The question is at which share of B replaced by Al the volume per atom of B2SbAs (R3m) reaches 25.033 Å³, within 0.400 Å³. I answer it with MACE-MPA-0 calculations in MACE 0.3.16. My calculations are restricted to the settings 0, 25, 50, 87.5 and 100 %, so I cannot evaluate any value in between.

My first calculation is at 0 %, with a result of 16.204 Å³. 25 % is my second choice: the first run sat at one end of the available settings and returned a value that was too low, so the remaining options all lie on one side. The run with 25 % gives 18.527 Å³. I estimate the target at about 95 % with a straight line through the previous two runs. Running at 100 %, the nearest setting, I obtain 26.400 Å³. The linear estimate from the last two runs is about 87 %. The closest setting is 87.5 %. It gives 25.284 Å³. With this the target is met, and I close the search after four runs.